Screening crystals of three elements for a target band gap

Which of 12 crystals of three elements has a band gap of 8.8 eV, within 0.2 eV? We calculate the band gap one candidate at a time with r2SCAN in the unnamed plane-wave code.

The following table collects the mean atomic mass, which is known in advance for all candidates.

| candidate | structure | mean atomic mass (u) |
|---|---|---|
| Sr2MgAl3 | P6_3/mmc | 46.75 |
| Ca3V2O8 | C2/m | 26.93 |
| Mg2SO | P4/mmm | 24.17 |
| LiGeN | P6_3mc | 31.19 |
| FePtH | P4/mmm | 83.98 |
| YAl3N4 | P3m1 | 28.23 |
| SrPtAs | P6_3/mmc | 119.21 |
| Na2GaCd | P6_3/mmc | 57.03 |
| CaH2F4 | Fddd | 16.87 |
| BaCaS2 | R-3m | 60.38 |
| Ga3InP4 | P-4m2 | 55.99 |
| LuRu2Si2 | I4/mmm | 86.66 |

The choice of candidates was guided by earlier results for crystals of three elements, in which a higher mean atomic mass mostly came with a smaller band gap. The first candidate is LuRu2Si2, whose band gap comes out as 0.0 eV. With the result too low, the search moves to CaH2F4, whose mean atomic mass of 16.87 u is lower, and obtains 8.7 eV. The search thus ends with this crystal as the one that was sought.